The task is to find, among 12 crystals that contain magnesium, one with a shear modulus of 45.48 GPa within 2.00 GPa. Candidates are calculated one by one with SevenNet-l3i5 in SevenNet.

The following table lists the formation energy for every candidate, taken from earlier calculations.

| candidate | structure | formation energy (eV/atom) |
|---|---|---|
| Mg2Si | antifluorite | -0.1013 |
| Sr3MgNb2O9 | P-3m1 | -2.8623 |
| Mg2Zn5CdO8 | Pm | -1.6590 |
| Mg3Zn3W2N8 | Pm | -0.6039 |
| MgZnF4 | Cmmm | -2.9613 |
| MgZnHg3Te5 | Cm | -0.3666 |
| MgZnSe2 | R3m | -0.9677 |
| Mg2Bi3SbO12 | Cmm2 | -1.3655 |
| Ba3MgP2O | P4/mmm | -1.2649 |
| Mg2HfSiAs4 | I-4 | -0.3915 |
| Mg2ZnCdO4 | P4mm | -1.8559 |
| Mg2SiGeO6 | Cm | -2.4375 |

The search is guided by a trend seen in earlier results for crystals that contain magnesium: where the formation energy is higher, the shear modulus is mostly lower.

First comes MgZnSe2. Its shear modulus is 16.58 GPa. To raise the result, a crystal with a lower formation energy is taken: Mg2SiGeO6 (-2.4375 eV/atom). Its result is 69.03 GPa. A linear estimate from the last two results points to a formation energy of about -1.7776 eV/atom. The closest remaining candidate is Mg2ZnCdO4, at -1.8559 eV/atom, which gives 46.73 GPa. This is the crystal that was looked for, and the search stops here.